Task: find the biaxial strain in the (11-20) plane at which CsClO3 (R3m) has a volume per atom of 20.27 Å³, give or take 0.04 Å³. Each run uses PBE+D3(BJ) in CP2K. The available settings are -1.5, -0.75, 0, +0.75 and +1.5 %. No others can be run.

At +0.75 %, the starting point, the value is 20.80 Å³.

So far the value is too high. Since stretching a crystal usually gives it more volume, the search moves to 0 %. The result is 20.59 Å³.

Closer, but not there yet. Going further, to -1.5 %, gives 20.15 Å³.

On a straight line through the last two results, the target lies at about -1.09 %. At -0.75 %, the nearest available setting, we get 20.37 Å³.

Here no setting is good enough. The target, 20.27 Å³, lies between the results for -1.5 % and -0.75 %, which are neighbours. Both are outside the tolerance. Of the two, -0.75 % comes closest with 20.37 Å³. Interpolating linearly, the target would be reached at about -1.09 %.